### Picking one of the crystals that contain tantalum by its density of states near the Fermi level

Here is our question. Which of 11 crystals that contain tantalum has a density of states near the Fermi level of 0.263 states/eV per atom, within 0.020 states/eV per atom? We calculate the density of states near the Fermi level for one candidate at a time, using PBEsol in SIESTA. Before these calculations, the structures were relaxed. The method used for that step was r2SCAN. The table below lists the mean atomic mass of every candidate. These values are already known.

```
candidate  structure  mean atomic mass (u)
Ta5CoMo4      P4/mmm                 134.7
TiTa2WSi4       Pmm2                  88.2
TaW7            Cmmm                 183.5
TiTaCuRu        P4mm                  98.4
Ba2TiTaO6      Fm-3m                  59.9
ScTaZnAs        Pmmn                  91.6
Ta2Nb3P5        C2/m                  79.5
Ta2NbRu4W       P4mm                 130.4
Ti4TaC5         R-3m                  43.2
TaMoN2         P-6m2                  76.2
Ti2Ta2CN        P3m1                  80.6
```

Earlier work on crystals that contain tantalum gives us a hint. If the mean atomic mass is higher, the density of states near the Fermi level is mostly higher as well. We follow this hint when choosing.

First we calculate TiTa2WSi4. The result is 0.436 states/eV per atom. The result is above what we want. We turn to Ba2TiTaO6, which has a lower mean atomic mass of 59.9 u. Its calculation gives 0.214 states/eV per atom. A straight line through the last two results puts the target at a mean atomic mass of about 66.1 u. Of the remaining candidates, TaMoN2 comes nearest (76.2 u), and it gives 0.375 states/eV per atom. This search ends without finding the wanted crystal. The results so far narrow the mean atomic mass down to a range. The search rule narrows it in the same way. That range runs from 59.9 u to 76.2 u. No untried candidate has a mean atomic mass inside it. The closest we came was Ba2TiTaO6, at 0.214 states/eV per atom.